The question is at which share of Ti replaced by Mo the density of HfTiN2 (P-6m2) comes to 10.06 g/cm³, within 0.09 g/cm³. It is settled by PET-MAD-S 1.6 calculations run in UPET 0.3.1. We can run at 0, 33.3, 66.7 and 100 %, nothing in between.

At 100 % the result is 11.85 g/cm³. Since the first run was at the end of the range and already came out too high, the search can move in one direction only. 66.7 % gives 11.30 g/cm³. The last step went the right way but not far enough, so the next run is at 33.3 %, further on. It gives 10.70 g/cm³. Not far enough yet. The next run, further along at 0 %, gives 10.04 g/cm³. Target reached within the tolerance after four runs, so no further runs are needed.